## Finding the share of Se replaced by S that gives Tl3AsSe3 (R3m) a target lattice parameter a

This section determines the share of Se replaced by S for which Tl3AsSe3 (R3m) attains a lattice parameter a of 9.6356 Å, to within 0.0200 Å, using PBEsol calculations in Quantum ESPRESSO 7.5. Only the settings 0, 33.3, 66.7 and 100 % are available for the runs.

The initial run is made at 66.7 % and gives 9.5671 Å.

This is too low, and a single run does not show which way the setting should move, so a second run is made at 100 %. It gives 9.4342 Å.

The change was in the wrong direction. Reversing it, a calculation at 0 % gives 9.7641 Å.

The last two runs define a straight line that crosses the target at about 39 %. Of the available settings, 33.3 % is closest, and it yields 9.6269 Å.

The value now agrees with the target of 9.6356 Å within the tolerance, and the search is complete after four runs.